Tuning the lattice parameter b of TaNbP2 (Pmm2) by share of P replaced by S

For TaNbP2 (Pmm2), the question was at which share of P replaced by S its lattice parameter b would equal 3.3174 Å, to within 0.0020 Å. Runs with PBEsol in Quantum ESPRESSO were made to answer it. Runs were possible at 0, 6.25, 12.5 and 25 % and at no intermediate or further settings.

The first value obtained, at 6.25 %, was 3.3097 Å. Too low a value had been obtained, and with only one run the direction was unclear. At 12.5 %, the second run gave 3.2994 Å. A straight line through the last two runs reached the target at about 1.6 %. The nearest available setting was 0 %, which gave 3.3167 Å. This met the target within the tolerance, which concluded the search.